# Search over biaxial strain in the (100) plane for a target density in Zr2TiGeO8 (Cm)

At which biaxial strain in the (100) plane does the density of Zr2TiGeO8 (Cm) come to 4.46 g/cm³, within 0.01 g/cm³? Calculations with PBEsol in Quantum ESPRESSO give the answer. Keep in mind that runs exist for 0, +1, +2 and +3 % only.

We start at 0 %, which gives 4.56 g/cm³. Given that the value is too high and that stretching a crystal usually lowers its density, the appropriate next setting is +2 %. It yields 4.46 g/cm³. This meets the target within the tolerance. In total the search took two runs.